The question is which of 8 crystals of the WC type has a volume per atom of 11.143 Å³, within 0.090 Å³. The volume per atom is calculated for one candidate at a time with PW91 in VASP 6.6.1.

The following table lists each candidate with its mean atomic mass.

| candidate | mean atomic mass (u) |
|---|---|
| WP | 107.4 |
| CoPd | 82.7 |
| PtMo | 145.5 |
| InN | 64.4 |
| IrMo | 144.1 |
| NbN | 53.5 |
| RuMo | 98.5 |
| AgMo | 101.9 |

This search draws on earlier results for crystals of the WC type. In those, the volume per atom was mostly larger when the mean atomic mass was higher. The next candidate is chosen accordingly.

First, WP is calculated. It gives 14.718 Å³.

This is above the target. The next candidate should have a lower mean atomic mass. The choice is NbN (53.5 u), which gives 11.154 Å³.

This is the crystal sought. The search stops after two runs.